**Screening crystals of space group I4mm that contain copper for a target elastic constant C33**

Calculations with MACE-MPA-0 in MACE 0.3.16 were made, one candidate at a time, to find which of 9 crystals of space group I4mm that contain copper reached an elastic constant C33 of 194 GPa, within 6 GPa.

Before the search, the volume per atom of every candidate was available from earlier work, and these values were tabulated as follows.

| candidate | volume per atom (Å³) |
|---|---|
| TiAlCu | 14.4 |
| CaGdCuO4 | 12.2 |
| Ti3Al2Cu2 | 14.9 |
| CuSnO2 | 16.2 |
| InNiCu | 14.5 |
| Ti2Cu3RuW2 | 14.4 |
| Li2TlCuO2 | 12.8 |
| CoCuRu | 12.3 |
| InCuAg | 17.4 |

Earlier results for crystals of space group I4mm that contain copper showed that those with a larger volume per atom mostly had a lower elastic constant C33, and this guided the choice of candidates. The calculation for Ti2Cu3RuW2, the first candidate, gave 252 GPa. As the result lay above the target, CuSnO2 was taken next for its larger volume per atom of 16.2 Å³, and it gave 170 GPa. As the result lay below the target, Ti3Al2Cu2 was taken next for its smaller volume per atom of 14.9 Å³, and it gave 193 GPa. The search therefore ended with this crystal, which came within the tolerance of the target.